Which of the crystals that contain selenium has the wanted effective electron mass

Among 10 crystals that contain selenium, I looked for one with an effective electron mass of 0.40 mₑ, within 0.02 mₑ. I calculated the effective electron mass with LDA in GPAW 26.7.0, one candidate at a time. I took the crystal structures as relaxed with r2SCAN+D3(BJ) and did not relax them again.

Each candidate's minimum direct gap is known from earlier calculations and is given in the following table.

```
candidate          minimum direct gap (eV)
PtSnSe2S2 (P2/m)                     0.995
Ga6TeSe5 (Cm)                        0.610
MoSeS (P6_3mc)                       1.510
NbAuSe2O7 (Cmcm)                     0.751
In4TeSeS2 (Pm)                       0.381
Mo4TeSe4S3 (P3m1)                    0.657
Ga3InSe4 (P3m1)                      0.478
GaInSe2 (P-3m1)                      0.302
HfSeS (P2/m)                         0.637
ZrHfSe3S (Cm)                        0.379
```

The choice of candidates follows earlier results for crystals that contain selenium: there, those whose minimum direct gap is larger mostly have an effective electron mass that is larger as well.

I started with NbAuSe2O7, whose effective electron mass came out as 0.64 mₑ.

That is too high, so I moved to a crystal with a smaller minimum direct gap: In4TeSeS2, at 0.381 eV. It gave 0.09 mₑ.

The last two results place the target at a minimum direct gap of about 0.590 eV on a straight line. Nearest among the remaining crystals is Ga6TeSe5 (0.610 eV), which gave 0.10 mₑ.

Too low. I picked Mo4TeSe4S3 next, with a larger minimum direct gap of 0.657 eV, and obtained 0.58 mₑ.

Since the result was too high, the next candidate needed a smaller minimum direct gap. I chose HfSeS, with 0.637 eV, and got 0.41 mₑ.

With this result within the tolerance, the search is over after five runs, and this is the crystal I was after.